Tuning the maximum atomic spin moment of VRhGeSnTe6 (single layer) by changing the biaxial strain in its plane

Here we want to know what biaxial strain in its plane brings the maximum atomic spin moment of VRhGeSnTe6 (single layer) to 2.426 μB, within a tolerance of 0.005 μB. Each step is a calculation with PBE using CP2K. For this question, the allowed settings are 0, +1.2, +2.4 and +4.8 %. A run at any other setting is not possible.

At 0 %, the first run comes out at 2.396 μB. At this point the search has one direction open: the first run used an end setting and its value was too low. So +1.2 % is next, and it gives 2.417 μB. That moved toward the target but fell short. The next run is at +2.4 %, further along, and gives 2.440 μB. Since +1.2 % and +2.4 % are neighbouring settings and their results lie on opposite sides of 2.426 μB, there is nothing in between to try, and neither result is within the tolerance. The best we can report is +1.2 %, with 2.417 μB. Linear interpolation between the two gives about +1.7 % as the point where the target would be reached.